I went looking among 13 crystals that contain indium for one with a density of 2.893 g/cm³ (tolerance 0.200 g/cm³), running GPAW 26.7.0 with r2SCAN on one candidate after another.

The table below gives the mean atomic mass of each candidate, known before the search.

```
candidate           mean atomic mass (u)
Mg5In (R32)                        39.39
Mg3InAg4 (R-3m)                    77.40
VIn2PO8 (Amm2)                     36.63
InBP2 (P-4m2)                      46.89
In3SbP2 (Imm2)                     88.03
In2CdGeBi4 (I-42m)                156.32
In4CoCu7 (P-3m1)                   80.25
Ga3InSb2As2 (Amm2)                 89.67
MgIn4CdTe8 (F-43m)                115.49
GaIn3H12 (R-3m)                    26.64
InAs (Pa-3)                        94.87
InCuSe2 (P3m1)                     84.08
In2CuAuTe4 (I-4)                  125.07
```

For crystals that contain indium, previous results suggest that a higher mean atomic mass tends to mean a higher density, and I picked candidates accordingly.

First up was InAs, at 6.070 g/cm³. The result exceeded the target, and a candidate with a lower mean atomic mass was chosen, GaIn3H12 at 26.64 u. This gave 2.836 g/cm³. So this one fits, and I did not need to look further.